Task: find the strain along [001] under uniaxial stress at which ErS (rock salt) has a density of states near the Fermi level of 7.46 states/eV per atom (tolerance 0.01 states/eV per atom). Calculations are run with WC in FLEUR MaX-R8.1. Prior to these calculations, all structures had been relaxed with PBE. No settings other than -1.2, 0, +1.2 and +2.4 % can be run.

The search begins at 0 %, which gives 7.50 states/eV per atom. Above target. To learn the direction, +2.4 % is tried next: 7.58 states/eV per atom. The last two runs, joined by a straight line, put the target near -1.2 %. At -1.2 %, the nearest available setting, 7.46 states/eV per atom is obtained. This meets the target of 7.46 states/eV per atom within the tolerance. No further runs were made.